Biaxial strain in the (001) plane as a handle on the volume per atom of Ti2NbVN4 (Pmmm)

Task: find the biaxial strain in the (001) plane at which the volume per atom of Ti2NbVN4 (Pmmm) reaches 9.089 Å³, within 0.020 Å³. Each trial is a PBEsol calculation in VASP 6.6.1. You may choose from -3, -2, -1 and 0 %, and no other settings are possible.

The first run, at 0 %, gives 9.421 Å³.

So far the result is too high, and it is known that stretching a crystal usually gives it more volume. The search therefore continues with −1 % and obtains 9.303 Å³.

A straight line through the last two runs reaches the target at about −2.8 %. The nearest available setting is −3 %, which gives 9.090 Å³.

That is close enough to 9.089 Å³ to lie within the tolerance, so the search stops after three runs.

The table below lists every run described above, in the order in which they were made.

| strain (%) | volume per atom (Å³) |
|---|---|
| 0 | 9.421 |
| −1 | 9.303 |
| −3 | 9.090 |